Screening crystals that contain indium for a target value of shear modulus

The task is to find one of 10 crystals that contain indium whose shear modulus is 40 GPa, within 2 GPa. The shear modulus is obtained from calculations with MACE-MPA-0 in MACE 0.3.16, made for a single candidate at a time. The table below gives the formation energy of every candidate, taken from earlier calculations.

| candidate | structure | formation energy (eV/atom) |
|---|---|---|
| Al2GaIn4As7 | R3m | -0.297 |
| Sc3ZrGaIn | P3m1 | -0.390 |
| Al3InSb4 | Pmm2 | -0.150 |
| InAgSb2 | P-6m2 | 0.065 |
| Al2In2BiP3 | Pm | -0.172 |
| ScZr3GaIn | P3m1 | -0.329 |
| YInGe2O7 | C2 | -2.275 |
| Y4ScInN6 | P-6m2 | -1.352 |
| In6AsP5 | P3m1 | -0.231 |
| In3Sn | I4/mmm | 0.009 |

Earlier results for crystals that contain indium show that those with a higher formation energy mostly have a lower shear modulus. This guides the choice among the candidates.

For the first candidate, Al2In2BiP3, the shear modulus is found to be 19 GPa. To raise the result, a crystal with a lower formation energy is chosen, namely Y4ScInN6 at -1.352 eV/atom, and it yields 53 GPa. This is too high, so a crystal with a higher formation energy comes next: Sc3ZrGaIn, whose formation energy is -0.390 eV/atom. It gives 40 GPa. That agrees with 40 GPa within the tolerance, so this crystal is the one we were looking for.